The aim is to find the biaxial strain in its plane at which the film height of CrAsS4 (single layer) reaches 3.60 Å, within 0.01 Å. Calculations with r2SCAN in VASP are used to answer this. Runs can be performed at 0, +0.75, +1.5 and +2.25 %, and at no settings in between.

The search begins at 0 %, with a result of 3.67 Å. The opening run sat at one end of the available settings, and the value it produced was too high. The remaining candidates all lie on one side, so +0.75 % comes next. Its result is 3.63 Å. A straight line through the last two runs reaches the target at about +1.31 %. The nearest available setting is +1.5 %, which gives 3.60 Å. The result lies within the tolerance, and the search is complete after three runs.